AlRh (CsCl type): solving for the pressure that yields a given lattice parameter a

At what pressure does AlRh (CsCl type) reach a lattice parameter a of 2.9563 Å, to within 0.0030 Å? To find out, we run PBEsol calculations in GPAW at several settings. The set of settings that can be run is fixed to 0, 3, 6 and 12 GPa.

To begin, we calculate at 0 GPa. The result is 2.9820 Å. Running 6 GPa next gives 2.9552 Å. This setting was chosen because the value was too high and pressure usually shortens the lattice parameters.

This is within the tolerance of the target, so the search stops here. For exactly 2.9563 Å, interpolation between the runs gives a setting of roughly 5.75 GPa.